Here we search for the share of Te replaced by Se that brings the bulk modulus of HgTe (zinc blende) to 51.4 GPa, to within 0.5 GPa. Each trial is a calculation with PBEsol in VASP. Only 0, 25, 50, 75 and 100 % are available as settings for the runs, and any answer must be chosen from among them.

Our first calculation, at 25 %, yields 44.0 GPa. This is too low, but from a single run we cannot yet tell which way to go, so we make a second run at 75 %. It gives 48.5 GPa. The last step went in the right direction but not far enough, so we continue further to 100 %. This gives 51.4 GPa. This is close enough to 51.4 GPa to count as a match, so no further runs are needed. In total we made three runs.